# Selection from copper interstitials by defect formation energy

Which of 14 copper interstitials has a defect formation energy of 0.99 eV within 0.10 eV? To answer this, the defect formation energy was calculated candidate by candidate using SevenNet-0+D3(BJ) in SevenNet 0.13.0. The maximum shift of a host atom of each candidate, taken from earlier calculations, is listed below.

| candidate | crystal structure | defect | max. shift of a host atom (Å) |
|---|---|---|---|
| Hf3SnO8 | P-43m | Cu interstitial, cell of 25 atoms | 0.4 |
| YNbO4 | P2_1 | Cu interstitial, cell of 25 atoms | 0.3 |
| HfSnSe4 | P-3m1 | Cu interstitial, cell of 25 atoms | 0.2 |
| SnSe2 | CdI2 type | Cu interstitial, cell of 28 atoms | 0.3 |
| WMo2Se3S3 | Cm | Cu interstitial, cell of 28 atoms | 0.1 |
| AlInP2 | P-4m2 | Cu interstitial, cell of 33 atoms | 0.1 |
| Li2ZrF6 | P-31m | Cu interstitial, cell of 28 atoms | 0.3 |
| Ga2TeSe | P-3m1 | Cu interstitial, cell of 33 atoms | 0.2 |
| HfS2 | CdI2 type | Cu interstitial, +1.5% biaxial strain in the (0001) plane, cell of 28 atoms | 0.1 |
| Sb2Te3 | R-3m | Cu interstitial, cell of 36 atoms | 0.1 |
| WMoTe2Se2 | P3m1 | Cu interstitial, cell of 25 atoms | 0.2 |
| BaS | rock salt | Cu interstitial, cell of 33 atoms | 0.3 |
| InAs | zinc blende | Cu interstitial, cell of 33 atoms | 0.1 |
| Ba2Ta2O7 | Imma | Cu interstitial, cell of 45 atoms | 0.3 |

Earlier results for copper interstitials show that those with a larger maximum shift of a host atom mostly have a higher defect formation energy. This trend guided the choice of candidates.

For the Cu interstitial in Li2ZrF6, the first candidate, the calculated defect formation energy is 3.67 eV. The result is too high. The next candidate, the Cu interstitial in WMo2Se3S3, has a smaller maximum shift of a host atom (0.1 Å) and gives 1.03 eV. This crystal meets the criterion, and the search stops here.